Locating the biaxial strain in the (001) plane that yields a desired density for MgZn3Te4 (Amm2)

For MgZn3Te4 (Amm2), we vary the biaxial strain in the (001) plane until the density matches 5.162 g/cm³ to within 0.005 g/cm³, calculated with PBEsol in Quantum ESPRESSO. Only the settings -0.75, 0, +0.75 and +1.5 % are admissible for the calculations.

We start at 0 % and obtain 5.190 g/cm³. The value obtained so far is too high. It is known that stretching a crystal usually lowers its density, so the search moves to +0.75 % and obtains 5.159 g/cm³. This lies within the tolerance, and the search ends after two runs. An interpolation between runs gives about +0.677 % for exactly 5.162 g/cm³.